### Finding the share of Na replaced by Li that gives NaI (rock salt) the wanted lattice parameter a

The task here is to find the share of Na replaced by Li at which NaI (rock salt) has a lattice parameter a of 6.01 Å, allowing 0.03 Å either way. The calculations use PBE in Quantum ESPRESSO. I can only run the calculation at the following settings: 0, 25, 75 and 100 %.

A run at 0 % comes first, and it yields 6.54 Å. At the extreme setting I started from, the result was too high. With just one direction left open, 75 % is next, and it gives 6.18 Å.

Going in the same direction, I try 100 % next, since the last step did not go far enough. It gives 6.02 Å. This result lies within the tolerance of the target value, so no further run is needed.